This section finds the strain along [001] under uniaxial stress at which Cu3N (ReO3 type) has a density of 6.41 g/cm³, within 0.01 g/cm³. The runs use PBEsol in GPAW. The available runs are limited to -3.6, -2.4, -1.2 and 0 %.

The first run, at 0 %, gives 6.26 g/cm³. So far the value is too low. It is known that stretching a crystal usually lowers its density. The search therefore moves to -2.4 %, which gives 6.36 g/cm³. A straight line through the last two points crosses the target at about -3.6 %. The run at -3.6 %, the nearest setting, gives 6.41 g/cm³. With this, the target is reached. Three runs were needed in total.